Finding the share of Ga replaced by Re that gives GaN (wurtzite) a target maximum gap near the Fermi level

At which share of Ga replaced by Re does the maximum gap near the Fermi level of GaN (wurtzite) reach 2.399 eV, within 0.002 eV? We answer this with r2SCAN+D3(BJ)-ATM calculations in the unnamed code. We can only run the calculation at the following settings: 0, 2.78, 4.17 and 6.25 %.

The starting run at 6.25 % comes out at 2.551 eV.

With the first run at one end of the range giving too high a value, the search can only continue toward the other end. The next step is 2.78 %, which yields 2.400 eV. This matches the target of 2.399 eV within the tolerance, so the search stops after two runs.